The task is to find, among 10 crystals that contain silicon, a crystal with a band gap of 1.466 eV. The tolerance is 0.300 eV. The calculations use evGW@r2SCAN in VASP 6.6.1, one candidate at a time. The geometries come from an earlier relaxation with r2SCAN, a separate method.

For every candidate, the mean atomic mass is known beforehand. The following table gives it.

```
candidate          mean atomic mass (u)
Si4GeC5 (P3m1)                       25
ZnSiO3 (R-3)                         28
Si3Ge (R3m)                          39
CdCu2SiS4 (I-42m)                    49
Si3GeO8 (Pmmm)                       24
CrSi2 (P6_222)                       36
CdCu2SiS4 (I-4)                      49
Si4SnC5 (P3m1)                       29
MoSi2 (P6_222)                       51
Si3Sn (R3m)                          51
```

Within crystals that contain silicon, crystals with a higher mean atomic mass mostly show a smaller band gap. This comes from earlier results. It guides which candidate we try. The first candidate is Si3Ge. Its band gap comes out at 1.163 eV. The value lies below the target. So the next candidate should have a lower mean atomic mass. We take Si4SnC5, whose mean atomic mass is 29 u. The result is 1.629 eV. This value is close enough to 1.466 eV. The search is complete after two runs.